We want to find the biaxial strain in the (010) plane at which the in-plane stress of TiAlCoIr (Pmmm) comes to 4.81 GPa, to within 0.60 GPa, and use SevenNet-l3i5 calculations in SevenNet for this purpose. The calculations can only be run at the following settings: -2, -1, +1 and +2 %.

We start at -1 % and obtain -3.21 GPa. Our current result is too low. We know from physics that more stretching needs more tensile stress. This points to +1 % as the next setting, and the calculation gives 2.78 GPa. A linear estimate based on the last two runs places the target at roughly +1.7 %. At +2 %, the closest setting we can use, the result is 5.19 GPa. With this value inside the tolerance, the search is complete after three runs.